Which of 14 crystals that contain mercury has an effective hole mass of 0.38 mₑ, within 0.05 mₑ? Candidates are calculated one at a time with PBEsol in SIESTA.

The band gap of every candidate is known from earlier calculations and is listed below.

| candidate | band gap (eV) |
|---|---|
| AlGaHgSe4 (I-4) | 1.51 |
| Mg2CdHg3O6 (C2/m) | 1.26 |
| Mg2HgTe2Se (Imm2) | 1.16 |
| Zn2CdHgTe4 (Cm) | 0.53 |
| Mg2ZnHgSe4 (Cm) | 1.12 |
| MgZn2HgSe2S2 (Ima2) | 1.09 |
| ZnHgS2 (P6_3mc) | 0.56 |
| Ga2HgS4 (Aem2) | 1.16 |
| Cd5HgSeS5 (P3m1) | 0.62 |
| Mg5HgTe2Se3S (Cm) | 1.50 |
| GaAgHg2S4 (Pmn2_1) | 0.37 |
| HgPb3Te4 (R3m) | 0.55 |
| Zn2Hg2SnS5 (Imm2) | 0.86 |
| MgZn2Hg2S5 (Imm2) | 1.15 |

In earlier results on crystals that contain mercury, band gaps and effective hole masses mostly rise together, a larger band gap going with a larger effective hole mass. The search relies on this. Run 1: MgZn2HgSe2S2, giving 0.29 mₑ. Since the value is too low, the next candidate is Ga2HgS4, whose band gap is larger (1.16 eV). Result: 0.82 mₑ. From a straight line through the last two runs, the target lies near a band gap of 1.10 eV. Mg2ZnHgSe4 (1.12 eV) is nearest among the rest and gives 0.38 mₑ. This is the crystal being looked for. The search ends after three runs.